Target: a minimum direct gap of 1.70 eV for Mo2Se3S (P-3m1), within 0.02 eV. The setting varied is biaxial strain in the (0001) plane, and each run uses HSE06@PBE in GPAW 26.7.0. Structures come from an earlier relaxation with PBE+D3(BJ). The available settings are limited to -1.6, -0.8, 0, +0.8 and +1.6 %.

The search starts at −1.6 %, which gives 2.13 eV. The first run used a setting at one end of the available range, and its value was too high. Only settings on one side therefore remain, and the next is −0.8 %, which gives 2.02 eV.

By a linear estimate the target lies at about +1.53 %. The nearest setting is +1.6 %, and it returns 1.71 eV. With 1.71 eV at +1.6 %, the target of 1.70 eV is reached after three runs.